The aim is to identify which of 11 crystals of space group R3c that contain sulfur has an effective electron mass of 0.18 mₑ, within 0.01 mₑ. The effective electron mass is calculated for one candidate at a time with PBEsol in GPAW. Values of band gap from earlier calculations are given for all candidates in the following table.

| candidate | band gap (eV) |
|---|---|
| AlGaS3 | 1.573 |
| AlInS3 | 1.591 |
| Cu3PS3 | 0.957 |
| NaSbS3 | 0.378 |
| TaAgS3 | 0.511 |
| Au3AsS3 | 1.151 |
| Ag3PS3 | 0.952 |
| NaNbS3 | 0.742 |
| KTaS3 | 0.496 |
| Ag3AsS3 | 0.793 |
| NaTaS3 | 0.786 |

For crystals of space group R3c that contain sulfur, earlier results indicate that the effective electron mass is mostly smaller where the band gap is larger. The candidates are chosen on this basis.

Starting with NaSbS3, a value of 0.40 mₑ was obtained.

To bring the value down, the search moved to a larger band gap: Ag3PS3, with 0.952 eV, gave 0.45 mₑ.

The value obtained for Ag3PS3 runs counter to the rule of thumb, indicating that the band gap is not all that matters. The search is therefore continued. As the last result is too high, AlInS3, with a larger band gap (1.591 eV), was calculated next and gave 0.14 mₑ.

A straight line through the last two results put the target at a band gap of about 1.509 eV. Of the remaining candidates, AlGaS3 came nearest (1.573 eV) and gave 0.17 mₑ.

The target of 0.18 mₑ is thereby met within the tolerance, and this crystal is identified as the one sought.